The in-plane stress of Si2GeN4 (Pm) should come to -5.3 GPa, within 1.0 GPa. I searched for the biaxial strain in the (001) plane that does this, using PBEsol in VASP 6.6.1. We can only run it at -2.4, -1.2, +1.2 and +2.4 %.

The first run, at +2.4 %, gave 9.3 GPa. We are too high at this point. It is known that more stretching needs more tensile stress. That points to +1.2 %, which gives 4.8 GPa.

A straight line through the two latest results hits the target near -1.5 %. The nearest setting is -1.2 %, and there the result was -5.1 GPa. This lies within the tolerance of the target. The search took three runs.